## Identifying a crystal with a specified Debye temperature among crystals of space group I4/mmm

The task is to identify, among 8 crystals of space group I4/mmm, one with a Debye temperature of 591.1 K within 10.0 K. Calculations with MACE-MPA-0 in MACE are carried out for one candidate at a time. Earlier calculations provide the mean nearest-neighbour distance for every candidate, as set out in the following table.

| candidate | mean nearest-neighbour distance (Å) |
|---|---|
| V7Ni | 2.543 |
| Cr4Fe3RuN2 | 2.028 |
| TiNb2N3 | 2.116 |
| Gd2YO2 | 2.589 |
| Ni2IrSi6 | 2.378 |
| HfV2Co2 | 2.436 |
| NiCu2Ru | 2.570 |
| NbAs2 | 2.790 |

For crystals of space group I4/mmm, a larger mean nearest-neighbour distance has mostly been accompanied by a lower Debye temperature in earlier results. This relation is used to direct the search. The first candidate is HfV2Co2, whose Debye temperature comes out as 271.6 K. Since the value falls short of the target, the next candidate was chosen with a smaller mean nearest-neighbour distance. This is Cr4Fe3RuN2, at 2.028 Å, and the result was 586.1 K. The result matches the target of 591.1 K, so this is the crystal that was looked for.